The question is at which share of Se replaced by S the density of ZnIn2Se4 (P-42m) reaches 4.26 g/cm³, within 0.06 g/cm³. I approached it with PBEsol calculations in VASP. Please keep in mind that only 0, 25, 50, 75 and 100 % can be computed. Intermediate settings are not accessible.

At 75 %, the calculation gives 4.61 g/cm³.

Because the result is too high and the trend is not yet known, I ran a second calculation at 25 %. The result was 5.19 g/cm³.

Since the previous step went the wrong way, 100 % was tried next and gave 4.30 g/cm³.

That is close enough to the target of 4.26 g/cm³, and the search concludes after three runs.